Calculations with GLLB-SC, done in GPAW 26.7.0, are used to find the biaxial strain in the (001) plane at which the minimum direct gap of CsTlCl3 (Fm-3m) comes to 1.85 eV, within a tolerance of 0.02 eV. The crystal structures had been relaxed with r2SCAN before these calculations. For reference, the available settings are -3, -2, -1 and 0 %, and no others.

The search starts at 0 %, with a result of 2.22 eV. A value above the target at the outermost setting leaves settings on one side only. The next, -1 %, yields 2.10 eV. A linear estimate from the last two runs puts the target near -3.1 %. The closest setting that can be used is -3 %, and it gives 1.86 eV. This lies within the tolerance, so the search ends after three runs.